Finding the biaxial strain in the (001) plane at which InPS4 (I-4) reaches a target strain normal to the plane

The question is at which biaxial strain in the (001) plane the strain normal to the plane of InPS4 (I-4) reaches −2.819 %, within 0.300 %. This can be answered with calculations using SevenNet-0 in SevenNet. The set of settings is fixed at -2, -1, +1 and +2 %, and runs outside that set are not possible.

The first calculation is at −2 % and yields 2.486 %.

Here it helps to recall that a crystal that is stretched in a plane usually gets thinner across it. The value is currently too high, so the next run uses +1 % and gives −1.366 %.

The linear estimate from the last two runs is about +2.1 %. The nearest setting I can use is +2 %, and it gives −2.748 %.

This result is close enough to −2.819 %, and the search ends after three runs.